The search covers 11 lithium vacancies, with the goal of a defect formation energy of 4.7 eV within 0.2 eV. One candidate at a time is calculated with PBE, run in VASP.

For each candidate, the outward shift of the neighbours has been computed before. The following table lists these values.

```
candidate   crystal structure                                                                defect  mean outward shift of neighbours (Å)
LiAl2Ni               Heusler                                          Li vacancy, cell of 31 atoms                                  -0.1
LiMgSb           half-Heusler                                          Li vacancy, cell of 47 atoms                                  -0.3
LiAlO2                   R-3m                                          Li vacancy, cell of 63 atoms                                   0.0
Li2Mg4NiPt               R-3m                                          Li vacancy, cell of 31 atoms                                  -0.1
Li4IN                    R-3m                            Li vacancy (6-fold site), cell of 23 atoms                                  -0.3
Li2HgI4                 P-42m                                          Li vacancy, cell of 27 atoms                                  -0.2
Li2LaAl               Heusler                                          Li vacancy, cell of 31 atoms                                  -0.1
Li16Nb2N8O                R-3              Li vacancy (next to 5 Li, 3 N and 1 O), cell of 26 atoms                                  -0.1
LiSbTe2                  R-3m  Li vacancy, −1% biaxial strain in the (0001) plane, cell of 27 atoms                                   0.0
NaLiTa2O6                  R3                                          Li vacancy, cell of 39 atoms                                   0.1
LiCu3                  I4/mmm                                          Li vacancy, cell of 31 atoms                                   0.0
```

Earlier results for lithium vacancies show that those with a larger outward shift of the neighbours mostly have a higher defect formation energy. This trend guides the choice of the next candidate.

The first calculation, for the Li vacancy in LiAl2Ni, yields a defect formation energy of 0.3 eV. The value is below the target. The next candidate therefore has a larger outward shift of the neighbours: the Li vacancy in NaLiTa2O6, at 0.1 Å, gives 4.7 eV. This crystal is therefore the one that was looked for, and the search ends here.